Calculations with VASP at the LDA level are employed to determine the pressure at which the density of Ni (I4/mmm) equals 9.910 g/cm³ within 0.020 g/cm³. It should be kept in mind that the available settings are limited to 0, 2, 4 and 8 GPa.

The search begins at 0 GPa, where the result is 9.608 g/cm³. The result so far was too low, and since pressure raises the density, the next run used 2 GPa, which gave 9.688 g/cm³. On a linear estimate the target lies at about 7.5 GPa, and at 8 GPa, the nearest setting available, one obtains 9.913 g/cm³. Since this meets the target of 9.910 g/cm³ within the tolerance, the search ended here, having required three runs in all.